Question: at which share of S replaced by Se does the volume per atom of ZnS (zinc blende) reach 23.4 Å³, within 0.2 Å³? Calculations with RPBE in GPAW 26.7.0 answer it. Only the following settings are available: 0, 25, 50, 75 and 100 %.

Start at 25 %. Result: 21.7 Å³. This is too low. One run does not show the direction. A second run at 0 % gives 20.9 Å³. By a linear estimate the target lies near 78 %. The nearest setting available is 75 %. Result: 23.5 Å³. The target was 23.4 Å³. This result is within the tolerance, so the search ends.